Using PBE in VASP, we look for the biaxial strain in its plane that gives SnSe2 (single layer) a maximum zone-centre phonon frequency without LO shift of 253.15 cm⁻¹, within 1.00 cm⁻¹. For this question the available settings are -1.2, 0, +1.2 and +2.4 %, and the answer must be drawn from among them.

At −1.2 %, the starting point, the result is 255.65 cm⁻¹. A value that is too high at the very edge of the range leaves only one side to search. Of the settings on that side, 0 % comes next. It gives 249.99 cm⁻¹. No available setting reaches 253.15 cm⁻¹ within the tolerance. The target lies between the results for the neighbouring settings −1.2 % and 0 %, but neither result is close enough. The closer of the two is −1.2 %, with 255.65 cm⁻¹. A straight line between the two results reaches the target at about −0.7 %.